Which of 15 crystals that contain aluminium has a Young's modulus of 115 GPa, within 8 GPa? The Young's modulus is calculated with SevenNet-0+D3(BJ) in SevenNet, one candidate at a time. The following table lists the mean nearest-neighbour distance for every candidate, taken from earlier calculations.

| candidate | mean nearest-neighbour distance (Å) |
|---|---|
| Al4TeSe2S (P3m1) | 2.461 |
| Al4SnPbO8 (Pm) | 1.835 |
| AlGaCu2O4 (P-3m1) | 1.888 |
| Al2SeS (R3m) | 2.372 |
| AlGa4As5 (R3m) | 2.455 |
| MgZnAl4O8 (F-43m) | 1.927 |
| AlGaBi2O6 (P-6m2) | 2.004 |
| AlGa2As3 (Imm2) | 2.451 |
| ScAl2BiO6 (P2_1/c) | 1.845 |
| ScAlO3 (C2/m) | 1.833 |
| SrLi3AlTe4 (P-43m) | 2.749 |
| ZnAl2Se2S2 (Cmm2) | 2.322 |
| ScAlInN3 (P3m1) | 2.173 |
| Al2InAs3 (Imm2) | 2.478 |
| ScAl2Cu3O6 (C2/m) | 1.885 |

Among crystals that contain aluminium, a larger mean nearest-neighbour distance has mostly gone with a lower Young's modulus in earlier results, and the search uses this as a guide. Starting with ScAl2Cu3O6, the result is 157 GPa. Too high, so the search moves to a larger mean nearest-neighbour distance. The choice is AlGaBi2O6, with 2.004 Å, which gives 117 GPa. The result lies within the tolerance, so this crystal is the one sought. The search took two runs.